For Si2Ge (P-3m1), we look for the biaxial strain in the (0001) plane at which the volume per atom equals 21.62 Å³ to within 0.05 Å³. Each run uses SevenNet-0 in SevenNet 0.13.0. Only the settings -2, -1, 0, +1 and +2 % can be computed, and the search is restricted to them.

The search begins at 0 %, which gives 21.34 Å³.

So far the result is too low. It is known that stretching a crystal usually gives it more volume. This points to +1 % as the next setting, which yields 21.61 Å³. With this, the target is met and the search is complete.